We look for the biaxial strain in the (001) plane at which Si5Sn (Imm2) has a mean nearest-neighbour distance of 2.373 Å, within 0.002 Å, using PBEsol calculations in GPAW. Calculations are available only at the following settings: -3, -2, -1 and 0 %.

At -3 %, the result is 2.359 Å.

So far the result is too low. It is known that stretching a crystal usually moves its atoms apart. The search therefore continues with -1 % and obtains 2.376 Å.

The target lies between the results at -3 % and -1 %, so -2 % comes next. It gives 2.368 Å.

Between the neighbouring settings -2 % and -1 % the result passes the target value of 2.373 Å, but neither lies within the tolerance. The best available setting is -1 %, which gives 2.376 Å. Interpolating linearly puts the target at about -1.4 %.